Goal: among 11 crystals that contain bismuth, one with a minimum direct gap of 2.10 eV, within 0.07 eV. I run PBE in Quantum ESPRESSO 7.5 on the candidates one after the other.

Listing the formation energy of each candidate, taken from calculations done before:

| candidate | formation energy (eV/atom) |
|---|---|
| NaBiO2 (P4mm) | −1.19 |
| TaPb2BiO6 (Amm2) | −1.66 |
| Ge2Bi2Te5 (Cm) | −0.11 |
| ScAl2BiO6 (P-3m1) | −2.55 |
| Li2Pd4BiAsO8 (P4mm) | −0.99 |
| Ba2NbBiO6 (Fm-3m) | −2.45 |
| KSrHfBiO6 (F-43m) | −2.22 |
| Pb2Bi2O5 (P2_1/c) | −1.07 |
| KHf2BiO6 (Pmm2) | −2.68 |
| CsBiO2 (R-3m) | −1.19 |
| Na2Bi2TeS3 (Cm) | −0.68 |

Among crystals that contain bismuth, a higher formation energy has mostly gone with a smaller minimum direct gap in earlier results, so I let that guide the choice.

Starting with NaBiO2, I get a minimum direct gap of 1.49 eV. Too low. I moved to TaPb2BiO6, whose formation energy is lower (−1.66 eV/atom), and got 2.05 eV. That matches 2.10 eV within tolerance, so I have my crystal.